Calculations with PET-OMAD-S in UPET 0.3.1 are used to find a suitable biaxial strain in the (001) plane for ScGa3O6 (Cm). The target is a density of 5.313 g/cm³. The tolerance is 0.009 g/cm³. Runs are possible only at the following settings: 0, +1, +2 and +3 %.

The first run is at 0 %. It gives 5.501 g/cm³.

The current value is too high. It is known that stretching a crystal usually lowers its density. The search therefore moves to +2 %, which gives 5.373 g/cm³.

The last two results define a straight line. This line meets the target at about +2.9 %. The next run uses the nearest setting, +3 %, and gives 5.312 g/cm³.

The result matches the target of 5.313 g/cm³ within the tolerance. No further runs are needed.